Among 11 crystals of three elements, we look for one with a density of 5.104 g/cm³, within 0.200 g/cm³. The density is calculated for one candidate at a time with MACE-MPA-0 in MACE.

The mean atomic mass needs no new calculation, since it is known for every candidate. Here it is.

| candidate | mean atomic mass (u) |
|---|---|
| LiTaO3 (R-3c) | 47 |
| Cr2AlB (P6_3/mmc) | 35 |
| HfSi4C5 (Imm2) | 35 |
| LuRh3C (Pm-3m) | 99 |
| RbAu3O2 (P-3m1) | 118 |
| CsTlO (C2/m) | 118 |
| GaIn3S6 (R3) | 61 |
| CsAlS2 (Fd-3m) | 56 |
| LaTaO4 (P2/c) | 64 |
| GeSn2C2 (R3m) | 67 |
| NiPt3Si4 (Pmc2_1) | 95 |

Earlier results for crystals of three elements show that those with a higher mean atomic mass mostly have a higher density as well. This trend guides the choice among the candidates.

First in line is NiPt3Si4, with a result of 10.817 g/cm³. The last result lies above the target, which calls for a lower mean atomic mass. The candidate Cr2AlB, at 35 u, yields 5.110 g/cm³. The value now falls within the accepted range around the target, so this is the crystal the search was after.